This section describes a search among 12 crystals of space group C2/m that contain palladium for a shear modulus of 78.6 GPa, within a tolerance of 2.0 GPa. Each candidate was calculated in turn with MACE-MPA-0 as implemented in MACE.

The table below gives the formation energy for each candidate, as obtained in earlier calculations.

\begin{tabular}{lr}
\hline
candidate & formation energy (eV/atom) \\
\hline
Fe2CoNi4Pd & -0.0312 \\
Co3Pd & 0.0663 \\
PdPt3Si8 & -0.4171 \\
Co5Pd2 & 0.0537 \\
Fe2PdPt & -0.0662 \\
AgAu3Pd4 & -0.0610 \\
Co3PdGe4 & -0.2324 \\
Pd3PtSi8 & -0.3024 \\
Al6Au5Pd & -0.3894 \\
CoPd5 & 0.0241 \\
Co4Pd & 0.0617 \\
Pd2RhIr & 0.1026 \\
\hline
\end{tabular}

In earlier results for crystals of space group C2/m that contain palladium, the formation energy and the shear modulus mostly rise together, so that a higher formation energy goes with a higher shear modulus. We use this to pick candidates. A first calculation for Co3PdGe4 gives 62.4 GPa. Since the result is too low, we moved to a higher formation energy and calculated Fe2PdPt (-0.0662 eV/atom), obtaining 72.3 GPa. From the last two results, a straight line suggests a formation energy of about 0.0396 eV/atom. The nearest candidate still available is Co5Pd2, with 0.0537 eV/atom, and its result is 79.5 GPa. The search is complete: this is the crystal being looked for.